# Adjusting thickness of a film with (001) faces to reach a target mean nearest-neighbour distance in WMo (Imma)

Using PBEsol in GPAW 26.7.0, runs on WMo (Imma) are made at several values of thickness of a film with (001) faces until the mean nearest-neighbour distance comes to 2.558 Å, within 0.006 Å. The accessible settings are limited to 4.4, 8.9, 13.3 and 17.8 Å, and the answer is therefore confined to these values.

A first calculation was made at 8.9 Å. It gave 2.653 Å.

As the value is too high and the direction is not yet known, a second point was calculated at 4.4 Å. The result was 2.561 Å. This result falls within the accepted tolerance around the target of 2.558 Å. No further setting was tested.